Determination of the biaxial strain in the (0001) plane at which Zn4HgSe2S3 (Cm) attains a target minimum direct gap

For Zn4HgSe2S3 (Cm), the biaxial strain in the (0001) plane giving a minimum direct gap of 1.175 eV, with a tolerance of 0.007 eV, was searched for. The calculations were carried out at the HSE06@PBE level using GPAW. Structural relaxation had been performed with PBEsol before the calculations reported here. The accessible settings are restricted to -2, -1, 0, +1 and +2 %, and no runs are possible at any other value.

The starting point was 0 %, for which 1.121 eV was found. The first value lies below the target. To establish which way to proceed, a second run was carried out at -2 %. The result was 1.020 eV. Drawing a straight line through the last two points yields about +1.1 % for the target. The next run was therefore performed at +1 %, giving 1.151 eV. A linear estimate from the two most recent runs gives about +1.5 %. Since +2 % is the nearest available setting, it was used. The result was 1.170 eV. The target of 1.175 eV is thus met within the tolerance, and the search is ended after four runs.

In the table below, each run described above is given in the order of execution.

```
strain (%)  minimum direct gap (eV)
0                             1.121
-2                            1.020
1                             1.151
2                             1.170
```